Protocol: the pressure needed for a target linear thermal expansion coefficient at 300 K of PbS (rock salt)

At which pressure does the linear thermal expansion coefficient at 300 K of PbS (rock salt) come to 17.6 ×10⁻⁶/K, within 0.4 ×10⁻⁶/K? I settle this with PBEsol calculations in VASP 6.6.1. The protocol allows runs at 0, 1, 2 and 3 GPa and at no other settings.

I start at 0 GPa. The result is 18.5 ×10⁻⁶/K. I began at the extreme setting of the range. That result was above the target, which leaves only the settings on one side. With 1 GPa I get 16.3 ×10⁻⁶/K. The search ends without a match. Neighbouring settings 0 GPa and 1 GPa bracket the target of 17.6 ×10⁻⁶/K, yet both results stay outside the tolerance. I record 0 GPa as the closest, with 18.5 ×10⁻⁶/K, and note that linear interpolation puts the target at about 0.4 GPa.